Our goal was a density of 5.04 g/cm³, within 0.01 g/cm³, for LiCoO2 (R-3m). The question was which biaxial strain in the (0001) plane gave this, and we found out by calculation with PET-OMAD-S in UPET 0.3.1. We restricted ourselves to -1.5, -0.75, 0, +0.75 and +1.5 %, because no calculations could be carried out at any other setting.

The first run, at 0 %, gave 5.15 g/cm³.
At this point the value was too high. We knew that stretching a crystal usually lowers its density, so we chose +0.75 % as the next setting, on the side that this pointed to. It gave 5.09 g/cm³.
The last two runs defined a straight line, which met the target at about +1.37 %. We chose +1.5 % as the nearest setting, and it gave 5.04 g/cm³.
The value lay within the tolerance, and the search was complete after three runs.